Goal: the strain along [0001] under uniaxial stress that brings the transverse strain of Ge3N4 (P6_3/m) to 0.389 %, within 0.040 %. Each run is a calculation with PBE in VASP. Runs are possible only at the following settings: -2, -1, +1 and +2 %.

The run at -1 % comes out at 0.195 %. So far the result is too low. It is known that a crystal that is stretched in one direction usually shrinks across it. That points to -2 % as the next setting, and it gives 0.391 %.

With this result inside the tolerance, the search is complete after two runs. Interpolated between the runs, 0.389 % exactly corresponds to roughly -1.99 %.